The density of Si7Ge3Sn2 (Cm) as a function of strain along [001] under uniaxial stress

The aim is to find the strain along [001] under uniaxial stress that brings the density of Si7Ge3Sn2 (Cm) to 4.009 g/cm³ within 0.008 g/cm³, using PBEsol calculations performed in VASP 6.6.1. The available runs are restricted to the settings -1.5, 0, +1.5 and +3 %.

At 0 %, the first run yields 3.988 g/cm³. As the current value is too low and stretching a crystal usually lowers its density, the search moves to -1.5 %. The result there is 4.026 g/cm³. No setting meets the tolerance. The target of 4.009 g/cm³ lies between the results for the neighbouring settings -1.5 % and 0 %, but neither is close enough. The nearer of the two is -1.5 %, with 4.026 g/cm³. Linear interpolation between the two results reaches the target at about -0.8 %.